Among 12 crystals that contain tin, the aim was a band gap of 1.929 eV to within 0.050 eV. Each candidate was calculated in turn with r2SCAN+rVV10 in VASP 6.6.1.

Each candidate's mean nearest-neighbour distance, taken from earlier calculations, is given in the table.

| candidate | structure | mean nearest-neighbour distance (Å) |
|---|---|---|
| SiSnC2 | P-4m2 | 1.981 |
| Sn4Te2Se3S2O | Pm | 2.571 |
| Mo3SnSe8 | P-6m2 | 2.583 |
| TiSn2Se4S2 | P-3m1 | 2.619 |
| SnPbTe2 | Amm2 | 2.964 |
| TiSnTe4 | P3m1 | 2.862 |
| Si2GeSn | P-4m2 | 2.472 |
| SiSn2Pb | R3m | 2.684 |
| Si4Ge3Sn2C3 | P3m1 | 2.150 |
| Mg2ZnSn3O6 | Pm | 2.030 |
| TaSn2SbO6 | Pmm2 | 2.032 |
| Ge3SnO8 | Cmmm | 1.907 |

We relied on a trend seen earlier for crystals that contain tin, where those with a larger mean nearest-neighbour distance mostly had a smaller band gap. First, SiSnC2 was calculated and gave 1.366 eV. Too low: the next choice was Ge3SnO8, whose mean nearest-neighbour distance was smaller at 1.907 Å. The result was 1.964 eV. This was the crystal being looked for, and the search ended there.